Identification of a crystal with a target formation energy among crystals that contain indium

For a set of 16 crystals that contain indium, a candidate with a formation energy of −0.766 eV/atom, within 0.100 eV/atom, was sought. The calculations were performed with VASP 6.6.1 and PBE, one candidate at a time.

The table below summarizes the mean atomic mass of the candidates, which was known prior to the search.

```
candidate     structure  mean atomic mass (u)
InNiAg         P6_3/mmc                 93.79
KInBr2            P-3m1                 78.43
Al3InO6             R32                 29.18
ScAl2Ga2InN6         Cm                 36.44
Al3InAs3P          Pmm2                 56.44
Ba3In2Sb4          C2/m                125.41
AlInB2N4             Pm                 27.43
Sc4AlInN6          Pmmm                 33.81
In3CuAg2Au9        P3m1                159.77
Al5In2As5P2         R3m                 57.22
AlInAsP             R3m                 61.92
Sc2GaInO6            P1                 37.04
Lu2Ga3In3          Pmm2                112.95
AlIn7As8          P-42m                 89.38
Ga2In2SbN3         Amm2                 66.61
InH2Cl           P6/mmm                 38.07
```

Among crystals that contain indium, a higher mean atomic mass has been found in earlier results to go mostly with a higher formation energy, and the selection was guided accordingly.

1. The first candidate was Al5In2As5P2, for which a formation energy of −0.416 eV/atom was obtained.
2. This result is too high, so a crystal with a lower mean atomic mass was chosen next: InH2Cl, whose mean atomic mass is 38.07 u. It gave 0.117 eV/atom.
3. The value for InH2Cl runs against the assumed trend and lies further from the target, which shows that more than the mean atomic mass is involved. Further candidates were considered. As the value was too high, Al3InO6 was taken next because of its lower mean atomic mass of 29.18 u. A value of −2.596 eV/atom was obtained.
4. According to a linear estimate, the target corresponded to a mean atomic mass of about 35.18 u. The next candidate was ScAl2Ga2InN6 (36.44 u), which gave −0.832 eV/atom.

This crystal is therefore the one that was sought, and the search was ended.